### Finding the biaxial strain in the (001) plane that gives Sc2TaNbO8 (I-4) a chosen density

Task: find the biaxial strain in the (001) plane that gives Sc2TaNbO8 (I-4) a density of 6.42 g/cm³, within 0.01 g/cm³. The answer comes from r2SCAN calculations done in the unnamed code. Runs can only be done at -3, -2, -1 and 0 %.

The first run, at 0 %, gives 6.24 g/cm³.

The current result is too low, and stretching a crystal usually lowers its density. The search therefore continues with -2 %, which gives 6.42 g/cm³. This is within tolerance: 6.42 g/cm³ at -2 %. The search stops here, after two runs.